Using LDA in VASP 6.6.1, I looked for the thickness of a film with (100) faces at which the surface energy of MgGeN2 (Pna2_1) equals 1.822 J/m² to within 0.006 J/m². The settings available to me were limited to 5.5, 8.2, 10.9 and 13.7 Å.

My first run, at 10.9 Å, gives 1.939 J/m². Too high, but a single run does not show which way the value moves. A second run at 5.5 Å gives 1.821 J/m². This falls within the tolerance, and I stopped there.